For ReSnSe2S2 (P3m1), the biaxial strain in the (0001) plane is sought at which the mean nearest-neighbour distance comes to 2.550 Å within 0.001 Å. The runs use PBE+D3(BJ) in VASP. Calculations are available only at the following settings: 0, +0.5, +1 and +1.5 %.

The search begins at 0 %, with a result of 2.545 Å.

Because stretching a crystal usually moves its atoms apart and the value so far is too low, +0.5 % is the setting to try next. It gives 2.550 Å.

At +0.5 %, the result of 2.550 Å meets the target. In all, two runs were made.